Choosing the biaxial strain in the (0001) plane at which MoSeS (R3m) attains a required density

For MoSeS (R3m), which biaxial strain in the (0001) plane gives a density of 6.44 g/cm³, within 0.01 g/cm³? We answer this with calculations in the unnamed plane-wave code, using PBE+D3(BJ). A run may be requested at -3, -2, -1 and 0 %, but not at any other setting.

At 0 %, the starting point, the result is 6.25 g/cm³. The value so far is too low. Since stretching a crystal usually lowers its density, the next setting to try is -1 %, which gives 6.34 g/cm³. The last two points, joined by a straight line, reach the target at about -2.1 %. The closest available setting, -2 %, gives 6.44 g/cm³. This is within the tolerance of the target, and the search is complete.